The question for Nb5Si3 (I4/mcm) is at which biaxial strain in the (001) plane its density reaches 6.93 g/cm³, within 0.01 g/cm³. We answer it with CHGNet 0.3.0 calculations in the chgnet package. The choice is restricted to the settings we can actually run, which are 0, +1, +2 and +3 %.

The first run, at +3 %, gives 6.88 g/cm³. So far the result is too low. We know that stretching a crystal usually lowers its density, so that points to +2 % as the next setting. It gives 6.92 g/cm³. Close enough to the target of 6.93 g/cm³, so we are done after two runs.